# Ag2AuSn (Pmm2): finding the biaxial strain in the (010) plane that gives a chosen volume per atom

For Ag2AuSn (Pmm2), the volume per atom depends on the biaxial strain in the (010) plane. Runs with PET-OMAD-S in UPET 0.3.1 are used to find where it equals 19.032 Å³, within 0.020 Å³. Runs are possible at -1.6, -0.8, 0, +0.8 and +1.6 % and at no other setting.

At 0 %, the calculation yields 18.768 Å³. At this stage the value is too low. Because stretching a crystal usually gives it more volume, the search moves to +1.6 %. The result is 19.022 Å³. This lies within the tolerance. The search ends here.